**Matching a target net spin moment per atom across crystals of space group P4/mmm**

Among 12 crystals of space group P4/mmm, we look for one with a net spin moment per atom of 0.602 μB within 0.080 μB. MS2 calculations in VASP handle one candidate after the other. The calculations start from structures already relaxed with PBEsol. The following table lists the density of states near the Fermi level for each candidate, taken from earlier calculations.

```
candidate  DOS within 0.2 eV of the Fermi level (states/eV per atom)
Nd2HgSnO6                                                       0.52
Ba2NbVO6                                                        0.23
La2TiGaO6                                                       0.27
Fe6CoPt                                                         0.44
MnGa2Co                                                         0.38
MnFePd6                                                         0.65
Co6PdPt                                                         0.80
MnGa2Cu                                                         0.34
Ba2TaRuO6                                                       0.21
Ba2TaFeO6                                                       0.27
Fe5Co4Pt                                                        0.55
MnFePt6                                                         0.69
```

Among crystals of space group P4/mmm, a higher density of states near the Fermi level mostly goes with a larger net spin moment per atom, according to earlier results. The search uses this to pick candidates.

We start with MnFePt6, whose net spin moment per atom comes out as 1.120 μB.

To bring the value down, the next candidate is Fe5Co4Pt, with a lower density of states near the Fermi level of 0.55 states/eV per atom. It gives 2.203 μB.

The rule of thumb fails for Fe5Co4Pt, whose result moves away from the target. Other factors besides the density of states near the Fermi level matter. To bring the value down, the next candidate is Ba2TaRuO6, with a lower density of states near the Fermi level of 0.21 states/eV per atom. It gives 0.110 μB.

Since the value is too low, we move to a higher density of states near the Fermi level and calculate MnGa2Cu (0.34 states/eV per atom), which yields 0.624 μB.

That matches the target of 0.602 μB within the tolerance, and the search ends after four runs.